The task: find the strain along [100] under uniaxial stress at which TaCoIrRu (Pmmm) has a Fermi velocity of 3.95 ×10⁵ m/s, give or take 0.01 ×10⁵ m/s. Calculations with LDA, run in VASP, will answer it. In this tutorial, the only settings we can run are -1.6, -0.8, 0, +0.8 and +1.6 %.

As a first run, we take +0.8 %. This gives 4.09 ×10⁵ m/s. This value is above the target, and one point alone does not show the direction to move. A second run at 0 % gives 4.01 ×10⁵ m/s. Next, we draw a straight line through the last two points. It meets the target near −0.60 %, so we run at −0.8 %, the closest setting, and get 3.95 ×10⁵ m/s. We are now within the tolerance, which ends the search after three runs.